For CuS2 (Pa-3), we vary the strain along [111] under uniaxial stress and calculate the mean nearest-neighbour distance with r2SCAN in VASP until it meets 2.1520 Å, within 0.0005 Å. Only the settings -3, -2, -1 and 0 % are available for runs.

We start at 0 % and obtain 2.1588 Å. The value so far is too high. Since stretching a crystal usually moves its atoms apart, the search moves to -2 %, which gives 2.1521 Å. The search ends at -2 % with 2.1521 Å, close enough to 2.1520 Å, after two runs.